## TiTaNb2C4 (P2/m): biaxial strain in the (100) plane required for a given mean nearest-neighbour distance

The aim was to find the biaxial strain in the (100) plane at which the mean nearest-neighbour distance of TiTaNb2C4 (P2/m) reached 2.2014 Å, within 0.0020 Å. This was determined by calculations with PBE in GPAW. At no setting other than -1.2, 0, +1.2 and +2.4 % was a run possible.

A first calculation at 0 % yielded 2.2134 Å.

The value so far was too high. Since stretching a crystal usually moves its atoms apart, the next run used -1.2 %, which gave 2.2012 Å. The result lay within the tolerance around the target of 2.2014 Å, so no further run was made.